**Band gap among crystals of space group P-42m**

Here the candidates are 15 crystals of space group P-42m, and the target is a band gap of 0.873 eV within 0.070 eV. We compute it with PBE in the unnamed plane-wave code for one crystal at a time.

The formation energy of every candidate is already known from previous calculations. The values are collected here:

| candidate | formation energy (eV/atom) |
|---|---|
| GeSnPb6 | 0.2406 |
| Li6WSiS8 | −0.9899 |
| LiAgO | −0.8820 |
| In2HgS4 | −0.4548 |
| Si14GeSn | 0.0433 |
| NaCa2LaTi4O12 | −3.0699 |
| Na2CuAgI4 | −0.7973 |
| ZnCd2Sb2P4 | 0.1661 |
| Y2ScAlN4 | −1.3207 |
| NaAgO | −0.6150 |
| Li6WSiSe8 | −0.8371 |
| TaSiGe4Pb2 | 0.4703 |
| InAgO | −0.2403 |
| Al5Ga3Au4 | −0.3506 |
| LiCuS | −0.7158 |

Among crystals of space group P-42m, a higher formation energy has so far mostly gone with a smaller band gap. This guides the choice of the next candidate.

We start with InAgO and obtain 0.000 eV.

The result is below target, so Y2ScAlN4, with a lower formation energy of −1.3207 eV/atom, is next. It gives 0.899 eV.

We have found the crystal we were looking for, after two runs.